Calculations with EAM in LAMMPS are used to find the pressure that brings the density of Co4PdPt3 (Pmmm) to 15.138 g/cm³ within 0.050 g/cm³. Only the following settings can be evaluated: 0, 4, 8, 12 and 16 GPa.

The first run, at 16 GPa, gives 15.891 g/cm³. The value so far is too high. Since pressure raises the density, the next run uses 12 GPa, which gives 15.656 g/cm³.

From a straight line through the previous two points, the target should be reached at roughly 3.2 GPa. The next run, at 4 GPa, gives 15.165 g/cm³. This satisfies the tolerance, and the search is concluded.

The runs described above are listed below in the order in which they were made.

| pressure (GPa) | density (g/cm³) |
|---|---|
| 16 | 15.891 |
| 12 | 15.656 |
| 4 | 15.165 |